**Volume per atom of Al5Ni2IrRu2 (P4mm) as a function of biaxial strain in the (001) plane**

At which biaxial strain in the (001) plane does the volume per atom of Al5Ni2IrRu2 (P4mm) reach 13.028 Å³, within 0.020 Å³? Calculations with PBEsol in VASP are used to find out. The available settings are limited to 0, +0.75, +1.5 and +2.25 %.

First up is +1.5 %, giving 12.914 Å³. The current value is too low. It is known that stretching a crystal usually gives it more volume, so +2.25 % is the sensible next setting. It gives 13.042 Å³.

Close enough to 13.028 Å³, so no further runs are needed. By interpolation, the setting for exactly 13.028 Å³ would be about +2.168 %.